We look for the biaxial strain in the (001) plane at which TaTlO4 (Cmc2_1) has a strain normal to the plane of 0.6 %, within 0.1 %. All runs use MACE-MPA-0 in MACE 0.3.16. The available settings are limited to -1.6, -0.8, +0.8 and +1.6 %.

The first result, at +1.6 %, is -1.2 %. The value so far is too low. Since a crystal that is stretched in a plane usually gets thinner across it, the next run used +0.8 %, which gave -0.6 %. A linear estimate from the last two runs puts the target near -0.80 %. We run at -0.8 %, the closest available setting, and get 0.6 %. That lies within tolerance of the target of 0.6 %. The search ends after three runs.

The table lists every run above in the order it was made.

| strain (%) | normal strain (%) |
|---|---|
| 1.6 | -1.2 |
| 0.8 | -0.6 |
| -0.8 | 0.6 |